Screening crystals of space group P31m for a target band gap

We look among 13 crystals of space group P31m for one with a band gap of 3.19 eV, within 0.10 eV. The candidates are calculated one after the other with LDA, using GPAW 26.7.0. Earlier calculations give the volume per atom for every candidate, as set out in the following table.

| candidate | volume per atom (Å³) |
|---|---|
| Al6As5N | 19.7 |
| Ge5SnC6 | 12.3 |
| Si5GeC6 | 10.4 |
| Al5BP6 | 18.4 |
| AlIn2B3N6 | 9.3 |
| Zn3SiGe2C3S3 | 14.2 |
| SiGe5C6 | 11.4 |
| CdHg3Pb2Se3S3 | 28.9 |
| PtBi2 | 24.8 |
| AlGa5N6 | 11.3 |
| Al5GaP2N4 | 13.2 |
| Al2InB3N6 | 8.7 |
| Hf3Ti2SiC6 | 12.8 |

Among crystals of space group P31m, a larger volume per atom has mostly gone together with a smaller band gap in earlier results, and this is used to choose among the candidates.

1. The search begins with AlGa5N6, for which the calculation gives 2.39 eV.
2. As the result lies below the target, the next choice is Al2InB3N6, with a smaller volume per atom of 8.7 Å³. It gives 3.14 eV.

This crystal meets the requirement, and the search is complete.